The question here is which of 11 films with (10-10) faces reaches a surface energy of 0.31 J/m², give or take 0.05 J/m². We calculated the surface energy one candidate at a time, using PET-OMat-S+D3(BJ) in UPET.

Earlier calculations give us the mean nearest-neighbour distance of each candidate, listed in the following table.

```json
[
  {"candidate": "Zn2SeS(10-10)", "crystal structure": "P6_3mc", "film": "6.8 Å", "mean nearest-neighbour distance (Å)": 2.3027},
  {"candidate": "CdHgS2(10-10)", "crystal structure": "P6_3mc", "film": "10.8 Å", "mean nearest-neighbour distance (Å)": 2.4835},
  {"candidate": "CdTe(10-10)", "crystal structure": "wurtzite", "film": "4.0 Å", "mean nearest-neighbour distance (Å)": 2.7834},
  {"candidate": "CdSe(10-10)", "crystal structure": "wurtzite", "film": "7.5 Å", "mean nearest-neighbour distance (Å)": 2.5989},
  {"candidate": "ZnO(10-10)", "crystal structure": "wurtzite", "film": "8.4 Å", "mean nearest-neighbour distance (Å)": 1.9203},
  {"candidate": "AlGa2In3N6(10-10)", "crystal structure": "P31m", "film": "10.1 Å", "mean nearest-neighbour distance (Å)": 1.9584},
  {"candidate": "Mg2Zn3SnSe3S3(10-10)", "crystal structure": "P31m", "film": "12.1 Å", "mean nearest-neighbour distance (Å)": 2.4170},
  {"candidate": "AlInSe3(10-10)", "crystal structure": "R32", "film": "7.8 Å", "mean nearest-neighbour distance (Å)": 2.4554},
  {"candidate": "GaAs(10-10)", "crystal structure": "wurtzite", "film": "6.9 Å", "mean nearest-neighbour distance (Å)": 2.4225},
  {"candidate": "ZnTe(10-10)", "crystal structure": "P6_3mc", "film": "3.7 Å", "mean nearest-neighbour distance (Å)": 2.5895},
  {"candidate": "NbGaC2(10-10)", "crystal structure": "P6_3mc", "film": "8.9 Å", "mean nearest-neighbour distance (Å)": 1.9585}
]
```

For films with (10-10) faces, a larger mean nearest-neighbour distance usually goes along with a lower surface energy, based on earlier results. This helped us choose the next candidate.

First we calculated AlGa2In3N6(10-10): 1.50 J/m². Since this is too high, the next candidate should have a larger mean nearest-neighbour distance. We chose CdSe(10-10) (2.5989 Å) and got 0.40 J/m². The result is too high. CdTe(10-10), with a mean nearest-neighbour distance of 2.7834 Å, is a candidate with a larger mean nearest-neighbour distance, and it gives 0.31 J/m². So this is the crystal we were looking for.